**Selecting from crystals that contain magnesium by elastic constant C11**

Using PBEsol in VASP 6.6.1, we calculate the elastic constant C11 of 13 crystals that contain magnesium one by one until a value of 63.52 GPa, within 10.00 GPa, is found.

Values of the formation energy are already available for all candidates from earlier calculations and are summarized in the following table.

| candidate | structure | formation energy (eV/atom) |
|---|---|---|
| MgHgSe2 | P6_3mc | -0.69 |
| MgBi2O6 | P-42_1m | -1.25 |
| LiMgAlF6 | P312 | -3.45 |
| MgZn2S3 | P3m1 | -1.00 |
| MgZn3Se4 | P-4m2 | -0.79 |
| Mg2TiSiO6 | R3 | -2.95 |
| Li2MgTl | Heusler | -0.23 |
| MgGeO3 | R-3 | -2.27 |
| MgS | rock salt | -1.49 |
| MgPb2SeS2 | P-3m1 | -0.79 |
| MgF2 | rutile | -3.57 |
| MgHgSe2 | P3m1 | -0.69 |
| Mg4SiPbO8 | F-43m | -2.40 |

Earlier results for crystals that contain magnesium show a tendency for the elastic constant C11 to be lower when the formation energy is higher. This is used to guide the selection. The first candidate is Mg2TiSiO6, with an elastic constant C11 of 372.77 GPa. Since the result is too high, the next candidate should have a higher formation energy. We choose Li2MgTl, with -0.23 eV/atom, and obtain 39.59 GPa. This is too low, so a crystal with a lower formation energy comes next: MgHgSe2 (P6_3mc), whose formation energy is -0.69 eV/atom. It gives 70.75 GPa. The search thus ends with this crystal, which meets the target within the tolerance.